### Lattice parameter c of Ni6Ge2P (P-62m) as a function of pressure

At which pressure does the lattice parameter c of Ni6Ge2P (P-62m) reach 3.127 Å, within 0.002 Å? We answer this with PBEsol calculations in Quantum ESPRESSO. Calculations are available only at 0, 2, 4 and 6 GPa.

The first run, at 2 GPa, gives 3.157 Å. The result so far is too high. Given that pressure usually shortens the lattice parameters, 6 GPa is run next and yields 3.126 Å. This is within tolerance, and the search ends. By interpolation, the value 3.127 Å itself corresponds to about 5.87 GPa.